### Control of the lattice parameter c of Mg2Zn5O7 (R3m) by pressure

The question was at which pressure the lattice parameter c of Mg2Zn5O7 (R3m) comes to 53.597 Å, within 0.080 Å. We answered it with LDA calculations in CP2K. The calculations are limited to 0, 4, 8, 12 and 16 GPa.

At 0 GPa, the first calculation gave 54.715 Å. So far the result is too high. It is known that pressure usually shortens the lattice parameters. The search therefore moves to 4 GPa. There the value is 54.236 Å. From the last two runs, a linear estimate puts the target at about 9.3 GPa. The run at the nearest setting, 8 GPa, yielded 53.810 Å.

The last change moved toward the target but fell short. A run further on, at 16 GPa, gave 53.054 Å. A linear estimate from the last two runs places the target near 10.3 GPa. We used the nearest available setting, 12 GPa, and obtained 53.416 Å. No available setting meets the tolerance. The results for 8 GPa and 12 GPa, two adjacent settings, lie on either side of 53.597 Å. The better of these is 12 GPa, giving 53.416 Å. Interpolating linearly between them, the target would be reached at about 10.2 GPa.

The table below lists all runs described above in the order in which they were performed.

| pressure (GPa) | c (Å) |
|---|---|
| 0 | 54.715 |
| 4 | 54.236 |
| 8 | 53.810 |
| 16 | 53.054 |
| 12 | 53.416 |